## Matching a maximum zone-centre phonon frequency without LO shift specification within crystals that contain calcium

Using SevenNet with SevenNet-0, 8 crystals that contain calcium are screened one at a time for a maximum zone-centre phonon frequency without LO shift of 773.58 cm⁻¹, within 20.00 cm⁻¹. The table below lists the mean nearest-neighbour distance of each candidate, taken from earlier calculations.

```
candidate            structure  mean nearest-neighbour distance (Å)
Ca2VFeO6                P4/mmm                                 2.04
CaZr2PbO6                 Pmm2                                 2.11
CaNbO3        cubic perovskite                                 2.19
Ca3ZnS4                  Pm-3m                                 2.80
Ca2Br2O                   Cmmm                                 2.62
CaYPS                   P4/mmm                                 2.84
Ca2TaAlO6                Fm-3m                                 2.07
Ba3Ca3InBiO2             P-4m2                                 2.78
```

Within crystals that contain calcium, the mean nearest-neighbour distance and the maximum zone-centre phonon frequency without LO shift have tended to move in opposite directions: those with a larger mean nearest-neighbour distance mostly have a lower maximum zone-centre phonon frequency without LO shift. This informs the choice.

1. The first candidate is Ba3Ca3InBiO2, and its maximum zone-centre phonon frequency without LO shift comes out as 320.48 cm⁻¹.
2. That is too low, so a crystal with a smaller mean nearest-neighbour distance is next: CaZr2PbO6, with a mean nearest-neighbour distance of 2.11 Å. It gives 768.51 cm⁻¹.

Target of 773.58 cm⁻¹ met. This crystal is the one the search was after.